# Adjusting biaxial strain in its plane to reach a target mean nearest-neighbour distance in HfTeSe (single layer)

This entry records a search for the biaxial strain in its plane at which HfTeSe (single layer) has a mean nearest-neighbour distance of 2.7725 Å, to within 0.0020 Å. All runs use PBE in GPAW 26.7.0. No settings other than 0, +1.2, +2.4 and +4.8 % could be computed in this series.

The initial run at 0 % returned 2.7551 Å. Since the value so far is too low and stretching a crystal usually moves its atoms apart, the search continued with +2.4 %. This run gave 2.7737 Å. The target is thus met within the tolerance, and the search concludes.